Here, 15 crystals of space group P4/mmm are candidates. One of them should have an elastic constant C33 of 147.72 GPa, within 9.00 GPa. The candidates are calculated one by one with MACE-MPA-0, using MACE 0.3.16. Earlier calculations give the following values of mean nearest-neighbour distance for the candidates.

| candidate | mean nearest-neighbour distance (Å) |
|---|---|
| CuIr | 2.6580 |
| Ba4Sn5PbO15 | 2.2538 |
| TaNiSi2 | 2.6124 |
| Ba2NbGaO6 | 2.1742 |
| NaNb2FeO6 | 2.1676 |
| BaPbO2 | 2.6897 |
| GeSnSeS | 2.8500 |
| TiAl2Rh | 2.7418 |
| Ca2SnPbO6 | 2.2261 |
| CaZrAl2O6 | 1.9821 |
| CoNiB2 | 2.1388 |
| Sr2Hf3PbO9 | 2.2381 |
| HfAlNi6 | 2.5271 |
| InAlN2 | 2.2061 |
| Al2TeS | 2.7792 |

Among crystals of space group P4/mmm, a larger mean nearest-neighbour distance has mostly been found together with a lower elastic constant C33. The choice of candidates is guided by this.

First, HfAlNi6 is calculated. The result is 231.14 GPa. The result is too high. A larger mean nearest-neighbour distance is therefore sought. TiAl2Rh is chosen (2.7418 Å), and it gives 189.15 GPa. Too high a value is found. Next comes GeSnSeS, whose mean nearest-neighbour distance is larger, at 2.8500 Å. The result is 146.35 GPa. The target of 147.72 GPa is met by this crystal. The search stops here.